# MgCo6Si3Ge3 (P-6m2) and the biaxial strain in the (0001) plane needed for a target volume per atom

At which biaxial strain in the (0001) plane does the volume per atom of MgCo6Si3Ge3 (P-6m2) reach 12.26 Å³, within 0.05 Å³? Calculations with PBE in VASP answer this. Each candidate setting must come from this list: -2.4, -1.2, 0, +1.2 and +2.4 %.

Starting at 0 %, we get 12.52 Å³.

The value so far is too high. Since stretching a crystal usually gives it more volume, the next run moves to -2.4 %, which gives 12.05 Å³.

Fitting a straight line to the last two runs, we expect the target at about -1.3 %. The run at -1.2 %, the nearest setting, returns 12.28 Å³.

This one is within the tolerance, and the search finishes.